One at a time, 13 crystals that contain ruthenium are calculated with MACE-MPA-0 in MACE until one reaches a longitudinal speed of sound of 5.61 km/s, within 0.08 km/s.

From earlier calculations, the candidates have the following volumes per atom:

| candidate | volume per atom (Å³) |
|---|---|
| CuRu (P3m1) | 13.139 |
| AlRhRu (P3m1) | 14.068 |
| Co3NiPtRu5 (P4mm) | 12.917 |
| Ru8Si7Ge (R3) | 13.352 |
| CoAgRu2 (Pmmm) | 14.182 |
| BaSrLaRuO6 (R3) | 15.673 |
| TaCoIrRu (Pmmm) | 14.115 |
| Sr3Ti2RuO9 (P-3m1) | 12.399 |
| PtRu3Si2Ge2 (Amm2) | 14.252 |
| La2AlRuO6 (P4/mmm) | 11.894 |
| Ag3Ru3Mo2 (Amm2) | 15.678 |
| LiCrRu2 (Heusler) | 12.302 |
| RhRu3 (P-6m2) | 13.914 |

In earlier results for crystals that contain ruthenium, those with a larger volume per atom mostly have a lower longitudinal speed of sound. The choice of candidate follows this trend.

For Co3NiPtRu5, the first candidate, the longitudinal speed of sound comes out as 6.06 km/s.

Too high, so the search moves to a larger volume per atom and takes Ru8Si7Ge (13.352 Å³), which yields 6.28 km/s.

Contrary to the rule, the result for Ru8Si7Ge is further from the target. Other factors besides the volume per atom play a part, and the search proceeds. Since the result lies above the target, PtRu3Si2Ge2 comes next, with a larger volume per atom of 14.252 Å³. Its value is 5.08 km/s.

Drawing a straight line through the two latest points gives a volume per atom near 13.854 Å³, so RhRu3 (13.914 Å³) is next. It gives 6.99 km/s.

The last two results, joined by a straight line, place the target at a volume per atom of about 14.158 Å³. CoAgRu2, at 14.182 Å³, is nearest and gives 4.97 km/s.

A linear estimate gives a volume per atom of about 14.097 Å³ for the target. Among those left, TaCoIrRu with 14.115 Å³ is closest, and its value is 5.60 km/s.

With this result, the crystal sought is found after six runs.